The question is at which pressure the volume per atom of TiSi2GeO8 (P-1) reaches 8.46 Å³, to within 0.02 Å³. We answer it by calculation with r2SCAN in VASP. The calculations are limited to a fixed set of settings, namely 0, 4, 8, 12 and 16 GPa, and no values in between are available.

The first run, at 0 GPa, gives 8.81 Å³. The value so far is too high. Since pressure lowers the volume per atom, the next setting should lie on the side this indicates, and so we take 4 GPa, which gives 8.69 Å³. The straight line through the two most recent results crosses the target close to 11.7 GPa. So we run at 12 GPa, the nearest setting, and get 8.46 Å³. With this the target of 8.46 Å³ is reached within the tolerance, and the search ends after three runs.